For VSiGe (Fdd2), the question is what strain along [100] under uniaxial stress gives a volume per atom of 13.521 Å³, within 0.010 Å³. Runs at different settings were calculated in GPAW with r2SCAN. No settings other than -0.75, 0, +0.75 and +1.5 % can be used in the calculations.

The value at 0 %, the first setting tried, is 13.586 Å³.

At this stage the value is too high. Since stretching a crystal usually gives it more volume, the search moved to −0.75 %, and the calculation there gave 13.522 Å³.

This result is close enough to the target of 13.521 Å³, and the search stops after two runs.